### TaNb3O8 (Pmmm) and share of Nb replaced by Ti: a step-by-step search for a wanted lattice parameter a

In this example we want to find the share of Nb replaced by Ti at which the lattice parameter a of TaNb3O8 (Pmmm) comes to 3.006 Å, within 0.002 Å. We answer this with calculations using MACE-MPA-0 in MACE. Only 0, 33.3, 66.7 and 100 % are available as settings for the runs, and any answer must be chosen from among them.

Our first calculation, at 33.3 %, yields 2.986 Å. The value falls short of the target, but we need a second point to see the trend. At 66.7 % we obtain 3.005 Å. That result is close enough to the target, 3.006 Å, and the search ends after two runs.